### Progress report: searching crystals of space group P3m1 for a given maximum zone-centre phonon frequency without LO shift

Among 10 crystals of space group P3m1, I am looking for one with a maximum zone-centre phonon frequency without LO shift of 244.59 cm⁻¹, within 20.00 cm⁻¹. I calculate the maximum zone-centre phonon frequency without LO shift one candidate at a time with SevenNet-l3i5+D3(BJ) in SevenNet 0.13.0. Here are the known values of the mean nearest-neighbour distance for the candidates, taken from earlier calculations.

| candidate | mean nearest-neighbour distance (Å) |
|---|---|
| Ga4Te2SeS | 2.5060 |
| GaIn3Te2Se2 | 2.7016 |
| Al4Te2SeS | 2.5249 |
| In4Te2SeS | 2.7295 |
| ScAl3N4 | 1.9115 |
| Zn3PbTe4 | 2.6963 |
| TiSnSe3S | 2.5970 |
| Al4BiAs3 | 2.5023 |
| TiSn2Se3S3 | 2.5819 |
| HfSiC2 | 1.9461 |

For crystals of space group P3m1, the maximum zone-centre phonon frequency without LO shift is mostly lower where the mean nearest-neighbour distance is larger, according to earlier results. This guided my choice. First I calculated Ga4Te2SeS, and the maximum zone-centre phonon frequency without LO shift is 270.54 cm⁻¹. Above target, so the next candidate is Al4Te2SeS, with a larger mean nearest-neighbour distance of 2.5249 Å. It gives 493.45 cm⁻¹. The rule of thumb failed for Al4Te2SeS, whose result moved away from the target. The mean nearest-neighbour distance alone does not settle it, so the search continues. Since the result is too high, I moved to In4Te2SeS, whose mean nearest-neighbour distance is larger at 2.7295 Å. The result is 231.40 cm⁻¹. This is the crystal I was looking for, so the search ends after three runs.